**A search among crystals of space group R3m for a chosen phonon-limited resistivity at 300 K**

My question here is which of 9 crystals of space group R3m reaches a phonon-limited resistivity at 300 K of 12.3 μΩ cm, with a tolerance of 0.8 μΩ cm. I answered it by calculating candidates one after another with r2SCAN in the unnamed code. For each candidate I already have the Fermi velocity from previous calculations, which the following table lists.

```
candidate	mean Fermi velocity (×10⁵ m/s)
V2AlC	3.32
ZrTiN2	4.45
Nb2AlC	5.22
Hf2InC	6.62
Ti2AlN	3.80
Ta2AlC	6.11
WMoN	4.00
TaVC2	3.75
TiTaC2	5.24
```

Among crystals of space group R3m, a higher Fermi velocity has mostly gone together with a lower phonon-limited resistivity at 300 K in earlier results, and I let this guide my choice.

A first calculation, for Nb2AlC, gives 15.7 μΩ cm. Too high. The next choice is therefore Ta2AlC, with a higher Fermi velocity of 6.11 ×10⁵ m/s. Its result is 13.6 μΩ cm. Since the value exceeds the target, the next candidate should have a higher Fermi velocity. I chose Hf2InC (6.62 ×10⁵ m/s) and obtained 12.5 μΩ cm. I stop here, since this crystal meets the target of 12.3 μΩ cm.